Goal: an in-plane stress of 2.50 GPa (tolerance 0.30 GPa) for MgZn2O3 (Cm), by adjusting the biaxial strain in the (001) plane. Method: LDA in VASP. I can only run calculations at the following settings: -1.6, -0.8, +0.8 and +1.6 %.

The first run, at -1.6 %, gave -3.66 GPa.

The value so far is too low. Since more stretching needs more tensile stress, I moved to -0.8 %, which gave -1.80 GPa.

A straight line through the last two runs reaches the target at about +1.05 %. The nearest available setting is +0.8 %, which gave 1.71 GPa.

The direction was right, the step too small. At +1.6 % I obtained 3.25 GPa.

I found no setting that gives 2.50 GPa within the tolerance. The settings +0.8 % and +1.6 % are adjacent, and their results lie on either side of the target without reaching it. Of the two, +1.6 % comes closest with 3.25 GPa. Interpolating linearly, the target would be reached at about +1.21 %.